This search targets a mean nearest-neighbour distance of 2.4014 Å, within 0.0030 Å, for CaF2 (fluorite). The variable is the biaxial strain in the (001) plane, and rev-vdW-DF2 calculations in CP2K supply each value. Only the settings -2.4, -1.2, 0, +1.2 and +2.4 % enter the calculations, so the answer must come from among them.

Starting at 0 %, we find 2.3738 Å. The value so far is too low. Since stretching a crystal usually moves its atoms apart, the search moves to +1.2 %, which gives 2.3881 Å.

From the last two runs, a linear estimate gives about +2.3 %. The nearest setting we can use is +2.4 %, which yields 2.4029 Å. This is within the tolerance of the target value, so the search ends.